Using UPET with PET-OMat-S, runs at several values of the biaxial strain in the (10-10) plane are made until the volume per atom of Si3Ge3N8 (R3) is within 0.020 Å³ of 10.687 Å³. Runs are available only at the following settings: -2.4, -1.6, -0.8 and 0 %.

The first run, at -0.8 %, gives 10.563 Å³.

So far the result is too low. It is known that stretching a crystal usually gives it more volume, which points the search toward 0 %. That run gives 10.677 Å³. The result lies within the tolerance, and the search is finished.